# Screening crystals of four elements for a given minimum direct gap

Using PBE in the unnamed plane-wave code, calculate the minimum direct gap of 10 crystals of four elements one by one until one comes to 2.128 eV within 0.200 eV.

Candidates with their known mean atomic mass:

| candidate | structure | mean atomic mass (u) |
|---|---|---|
| InAsTeS2 | Imm2 | 76.29 |
| YAl3Ga2N6 | Cm | 32.78 |
| ZrWN2O2 | Cm | 55.85 |
| GaCd2CuS4 | I-42m | 60.79 |
| Ca2TiSnO6 | P4/mmm | 34.27 |
| GaInAsP | P-4m2 | 72.61 |
| Sc2P3H3O9 | P6_3/m | 19.40 |
| Ba3HfTi2O9 | P4mm | 55.35 |
| SrCaHf2O6 | Pmm2 | 58.07 |
| Zr2HfGeO8 | Amm2 | 46.80 |

Within crystals of four elements, earlier results suggest that a higher mean atomic mass mostly means a smaller minimum direct gap. Candidates picked with that in mind.

First candidate: Zr2HfGeO8, minimum direct gap 2.473 eV. Too high, so next a crystal with a higher mean atomic mass: ZrWN2O2 (mean atomic mass 55.85 u), which gives 1.409 eV. The last two results, joined by a straight line, meet the target at a mean atomic mass of about 49.73 u. Of the remaining crystals, Ba3HfTi2O9 (55.35 u) is closest. It gives 2.090 eV. This is the crystal sought (target 2.128 eV). Search stopped after three runs.